# Search over biaxial strain in the (100) plane for a chosen volume per atom of HfNiGe2 (Pmn2_1)

At which biaxial strain in the (100) plane does the volume per atom of HfNiGe2 (Pmn2_1) come to 16.614 Å³, within 0.060 Å³? This was determined from r2SCAN calculations in VASP 6.6.1. It should be kept in mind that calculations are possible at -3, -1.5, 0, +1.5 and +3 % and at no other settings.

The initial run was done at 0 % and yields 16.013 Å³. The value so far is too low. Since stretching a crystal usually gives it more volume, the next run uses +3 %, which gives 16.649 Å³. That lies within the tolerance, and no further runs were needed. If the runs are interpolated, exactly 16.614 Å³ corresponds to about +2.83 %.